Finding the share of S replaced by Se that gives PtS2 (single layer) the wanted mean nearest-neighbour distance

At what share of S replaced by Se does PtS2 (single layer) reach a mean nearest-neighbour distance of 2.380 Å, within 0.006 Å? To find out, I run calculations with PBEsol in GPAW. The calculations can be set up at 0, 25, 50, 75 and 100 %, and at no other settings.

I start at 50 %, which gives 2.414 Å. Too high so far. Since a single run gives no direction, a second one follows at 75 %, with 2.443 Å. A linear estimate from the last two points puts the target near 21 %. I run at 25 %, the closest setting, and get 2.394 Å. A straight line through the last two runs reaches the target at about 11 %. The nearest available setting is 0 %, which gives 2.378 Å. This meets the target of 2.380 Å within the tolerance, which ends the search.